To find which of 14 crystals that contain sulfur has an effective hole mass of 0.597 mₑ within 0.040 mₑ, I calculated the candidates one by one with PBE in VASP. Earlier calculations provide the band gap for each candidate, as listed in the following table.

| candidate | band gap (eV) |
|---|---|
| Na4SiGeS5O (Cm) | 2.197 |
| Na4SiGeS6 (Cm) | 2.331 |
| LuAl2GaS6 (R3) | 1.797 |
| MgZn4Se4S (R3m) | 1.353 |
| AlInS3 (C2/m) | 0.897 |
| Mg2Zn2TeS3 (Pmm2) | 1.053 |
| KSbS2 (C2/c) | 1.606 |
| NaLaHf2S6 (Amm2) | 0.889 |
| Be2TeS (P-4m2) | 1.649 |
| Mg3Cd5SeS7 (R3m) | 1.370 |
| SiGe3S8 (C2) | 1.599 |
| Zn8Te3SeS4 (P3m1) | 0.462 |
| TaAgS3 (R3c) | 0.690 |
| AlAgSeS (Cc) | 1.456 |

For crystals that contain sulfur, earlier calculations show that the effective hole mass mostly rises with the band gap: a larger band gap usually comes with a larger effective hole mass. This guided my choice.

The effective hole mass of Na4SiGeS6, the first candidate, is 1.586 mₑ. Because this is too high, I picked Mg2Zn2TeS3 next, with a smaller band gap (1.053 eV). The calculation yields 0.594 mₑ. The calculation for Mg2Zn2TeS3 gives 0.594 mₑ, which meets the target of 0.597 mₑ.